We searched 11 crystals that contain tin for a shear modulus of 59.52 GPa within 1.00 GPa, calculating one candidate at a time with SevenNet-l3i5 in SevenNet. The formation energy of each candidate is known from earlier calculations and listed below.

```
candidate   structure  formation energy (eV/atom)
Sr2Li2AlSn     P6_3mc                     -0.3053
CuAgAu2Sn4       P2/m                     -0.1013
Rb2Sn2O5       P4/mmm                     -1.4578
Si2Sn3Pb3        P3m1                      0.2770
Cu3Ag3Sn2        Pmm2                      0.0521
Cu2HgSnSe4        I-4                     -0.2793
Sn6Se5S          P2/m                     -0.4259
Si7Sn5           P3m1                      0.1808
InCuAgSn       Pmn2_1                      0.0579
Cu5AuSn6         C2/m                     -0.0370
MgCdGeSnO6         R3                     -1.7463
```

Earlier results show that, for crystals that contain tin, the shear modulus is mostly lower when the formation energy is higher. This guides which candidate comes next.

For InCuAgSn, the first candidate, the result is 6.39 GPa.

Too low. Next is MgCdGeSnO6, with the lower formation energy of -1.7463 eV/atom, giving 60.00 GPa.

The result is within tolerance, so this is the crystal sought, and the search ends after two runs.